Goal: find among 12 crystals of space group Imm2 that contain sulfur one with a density of 3.85 g/cm³ within 0.10 g/cm³. Candidates are calculated one after another using PET-OMAD-S in UPET. The table lists the mean atomic mass of all candidates, known beforehand.

\begin{tabular}{lr}
\hline
candidate & mean atomic mass (u) \\
\hline
MgAl2In2CdS8 & 48.34 \\
Hg3SeS2 & 124.14 \\
ZrHfSi2SeS & 72.82 \\
Cd3SeS2 & 80.05 \\
Sc2GeTe2SeS & 75.54 \\
Na2Bi2SeS3 & 79.89 \\
Sc2GeTe2S2 & 68.84 \\
Sn2Pb6Se7S & 129.09 \\
Sc2GeSe3S & 61.64 \\
Zn3SeS2 & 56.54 \\
Cu2GeS3 & 49.32 \\
LiInCuS3 & 46.91 \\
\hline
\end{tabular}

Guide for this search: among crystals of space group Imm2 that contain sulfur, those with a higher mean atomic mass mostly have a higher density. This comes from earlier results.

1. First: Hg3SeS2. Result: 7.80 g/cm³.
2. That is too high. Next comes a crystal with a lower mean atomic mass: MgAl2In2CdS8, at 48.34 u. It gives 3.88 g/cm³.

This is the crystal that was looked for. The search ends here.